# A longitudinal speed of sound target and a screen of crystals that contain yttrium

Which of these 9 crystals that contain yttrium has a longitudinal speed of sound of 8.644 km/s, give or take 0.200 km/s? One candidate at a time, LDA calculations in Quantum ESPRESSO 7.5 answer that. From earlier calculations, the volume per atom of each candidate is already known:

```
candidate,structure,volume per atom (Å³)
YScN2,P4/mmm,12.5
YHg,CsCl type,23.8
YScAlN3,P3m1,11.0
Li2Y,cubic Laves,21.9
YAu2,I4/mmm,19.6
YPb3S4,Pm-3m,23.9
YS,rock salt,19.9
YGaN2,P3m1,14.2
Y4As3P,Pm-3m,22.7
```

Going by earlier results for crystals that contain yttrium, those with a larger volume per atom mostly have a lower longitudinal speed of sound. This guides which one to try.

Starting with YHg, the result is 3.394 km/s.

With the last result too low, YScN2 follows (volume per atom 12.5 Å³, which is smaller), and it gives 8.608 km/s.

This crystal matches 8.644 km/s within tolerance, which ends the search.